Which of 12 crystals of three elements has an effective electron mass of 0.96 mₑ, within 0.03 mₑ? We calculate the effective electron mass one candidate at a time with PBE in the unnamed code. Below is the minimum direct gap of each candidate, as obtained in earlier calculations.

| candidate | structure | minimum direct gap (eV) |
|---|---|---|
| Al3In2As5 | C2 | 0.81 |
| Si9Ge3N16 | P1 | 3.79 |
| BiHS | P4/nmm | 1.41 |
| Ag2GeS3 | Cc | 0.30 |
| TiCd2O4 | Pbam | 1.47 |
| HfSO5 | Pnma | 4.24 |
| In2Ge2O7 | Fd-3m | 1.16 |
| MgRh2O4 | spinel | 1.09 |
| Ga5AsP4 | Imm2 | 1.22 |
| Al3InN4 | P3m1 | 1.35 |
| B2PN | P3m1 | 0.91 |
| Cs5LiS6 | Amm2 | 1.44 |

Among crystals of three elements, a larger minimum direct gap has mostly gone with a larger effective electron mass in earlier results, and the search uses this as a guide. The first result, for MgRh2O4, is 0.61 mₑ. Too low. The next choice is TiCd2O4, whose minimum direct gap of 1.47 eV is larger, and its result is 0.27 mₑ. The result for TiCd2O4 moved away from the target, against the rule of thumb, so the minimum direct gap is not all that counts. The search continues. Since the value is below the target, we turn to HfSO5, with a larger minimum direct gap of 4.24 eV. It returns 0.95 mₑ. That meets the target of 0.96 mₑ within the tolerance. The search ends here, after three runs.